## Finding the biaxial strain in the (10-10) plane that gives ZnGeO3 (R3c) a target strain normal to the plane

The task is to find the biaxial strain in the (10-10) plane at which ZnGeO3 (R3c) has a strain normal to the plane of 0.76 %, to within 0.10 %. The calculations use PET-OMat-S+D3(BJ) in UPET 0.3.1. Only -2, -1, +1 and +2 % can be chosen as settings for a run.

At +2 %, the starting point, the result is -1.30 %. The value so far is too low. Since a crystal that is stretched in a plane usually gets thinner across it, the next run uses -1 %, which gives 0.74 %. This is close enough to 0.76 %, so the search is complete after two runs.